Find which of 12 crystals of space group P-3m1 has a volume per atom within 0.60 Å³ of 30.27 Å³. Each candidate is calculated in turn, using PBE+D3(BJ) in VASP. The table gives the known mean atomic mass of each candidate.

| candidate | mean atomic mass (u) |
|---|---|
| BiAs | 141.95 |
| Si | 28.09 |
| SnAs2Se2 | 85.30 |
| SnO2 | 50.24 |
| MgBe2S4 | 24.37 |
| SnSe2 | 92.22 |
| Si2Br3 | 59.18 |
| ZrHSe2 | 62.54 |
| Ca2PtS2 | 67.87 |
| Y2CF2 | 45.56 |
| Au2S3 | 98.02 |
| YPt2S4 | 86.76 |

For crystals of space group P-3m1, earlier results show the volume per atom is mostly larger where the mean atomic mass is higher. That points the way. The first candidate is SnSe2. Its volume per atom comes out at 25.58 Å³. Since the value falls short of the target, we choose a higher mean atomic mass: Au2S3 (98.02 u), which gives 18.54 Å³. The result for Au2S3 moved away from the target, against the rule of thumb, so the mean atomic mass is not all that counts. The search continues. Since the value falls short of the target, we choose a higher mean atomic mass: BiAs (141.95 u), which gives 30.64 Å³. The result agrees with the target of 30.27 Å³ within the tolerance, so this is the crystal sought.